Here is the question. Which of these 8 crystals that contain lithium has a band gap of 1.63 eV, within 0.20 eV? We calculate the band gap one candidate at a time, with PBE+D3(BJ) in CP2K. One point on the geometry. The structures come from an earlier relaxation with PBE.

Before any run, we have the mean atomic mass of each candidate. It is listed below.

```json
[
  {"candidate": "LiAlO2 (R-3m)", "mean atomic mass (u)": 16.5},
  {"candidate": "LiAlSi2O6 (C2/c)", "mean atomic mass (u)": 18.6},
  {"candidate": "LiGe2BiO6 (P4/mmm)", "mean atomic mass (u)": 45.7},
  {"candidate": "Li4CuAgP2 (R3m)", "mean atomic mass (u)": 32.6},
  {"candidate": "NaLiCu2O4 (P-1)", "mean atomic mass (u)": 27.6},
  {"candidate": "Li2GeTeO6 (R3)", "mean atomic mass (u)": 31.0},
  {"candidate": "Li4AlGa2InO8 (C2)", "mean atomic mass (u)": 27.3},
  {"candidate": "Li2ZnCdP2 (P-4m2)", "mean atomic mass (u)": 42.3}
]
```

For crystals that contain lithium, a higher mean atomic mass mostly goes with a smaller band gap. That is what earlier results show. So it guides which candidate we pick.

1. We calculate Li4AlGa2InO8 first and get 2.81 eV.
2. Above target. We go to Li4CuAgP2, with its higher mean atomic mass of 32.6 u, and get 0.55 eV.
3. A linear estimate from the last two points says the mean atomic mass should be about 30.1 u. The closest remaining candidate is Li2GeTeO6, with 31.0 u. Its result is 1.69 eV.

This meets 1.63 eV within the tolerance. So the search has found its crystal.